The aim is to find a crystal among 10 crystals of space group C2 whose Debye temperature is 188 K, accurate to 10 K. Candidates are run one at a time with PET-OMAD-S in UPET. Earlier calculations provide the volume per atom for every candidate, shown here.

```
candidate	volume per atom (Å³)
Ti2WSi5Ge	13.854
Cu4AuSn	13.965
Ga6Sb2AsP3	23.084
Ga4Te3Se3	27.639
Ga4Cu2P2SeS3	19.385
Ta2Zn3CdN6	11.910
Cd6TeSe3S2	27.837
ZrHfTi2Si4Ge4	15.759
NaLiGe2	20.145
Cd2Sn2As3P	27.201
```

For crystals of space group C2, previous results suggest that the Debye temperature is usually lower when the volume per atom is larger. This steers the search.

A first calculation, for Ga4Cu2P2SeS3, yields a Debye temperature of 346 K. Since the value is too high, a crystal with a larger volume per atom comes next. That is Cd2Sn2As3P, at 27.201 Å³, and it yields 238 K. This is above the target, so we move to a crystal with a larger volume per atom, namely Cd6TeSe3S2 (27.837 Å³), which gives 187 K. This is the crystal in question, found after three runs.